At which share of P replaced by As does the band gap of MgGeP2 (I-42d) come to 0.78 eV, within 0.03 eV? Runs with LDA in CP2K were made to find out. The set of settings was fixed in advance at 0, 25, 50, 75 and 100 %, so runs could be made at these values only.

At 50 %, the first run gave 1.25 eV. The result exceeded the target, but a single run gave no direction. A second run at 0 % gave 1.45 eV. The step had led away from the target, and a run on the other side at 100 % gave 0.79 eV. With this the target was reached within the tolerance. The search took three runs in total.